We look among 8 films with (101) faces that contain molybdenum for one with a surface energy of 2.562 J/m², within 0.020 J/m². Each candidate is calculated separately with EAM in LAMMPS.

From earlier calculations we have the following values of mean nearest-neighbour distance for the candidates.

```
candidate	crystal structure	film	mean nearest-neighbour distance (Å)
Ta2Mo5(101)	I4/mmm	9.4 Å	2.73
W4Mo3(101)	I4/mmm	9.3 Å	2.71
CoMo2(101)	I4/mcm	5.5 Å	2.50
TiMo5(101)	P4/mmm	9.0 Å	2.70
Ta5W4Mo(101)	P4/mmm	12.6 Å	2.76
NiMo(101)	P4/nmm	10.9 Å	2.54
NiMo2(101)	I4/mcm	5.5 Å	2.49
TiTa4Mo5(101)	P4/mmm	9.4 Å	2.74
```

For films with (101) faces that contain molybdenum, earlier results suggest a simple rule: a larger mean nearest-neighbour distance usually means a higher surface energy. We let this rule steer the search.

1. For CoMo2(101), the first crystal we calculate, the surface energy is 2.261 J/m².
2. With the value too low, the next choice is TiMo5(101), which has a larger mean nearest-neighbour distance of 2.70 Å and gives 2.317 J/m².
3. The result is below target, so Ta5W4Mo(101), with a larger mean nearest-neighbour distance of 2.76 Å, is next. It gives 2.663 J/m².
4. A linear estimate from the last two points suggests a mean nearest-neighbour distance near 2.74 Å. The closest remaining candidate is TiTa4Mo5(101), at 2.74 Å, which gives 2.438 J/m².

After four runs, we can close the search without a hit. The results and the guiding rule place the wanted mean nearest-neighbour distance between 2.74 Å and 2.76 Å, and no remaining candidate lies there. The nearest value we found belongs to Ta5W4Mo(101), with 2.663 J/m².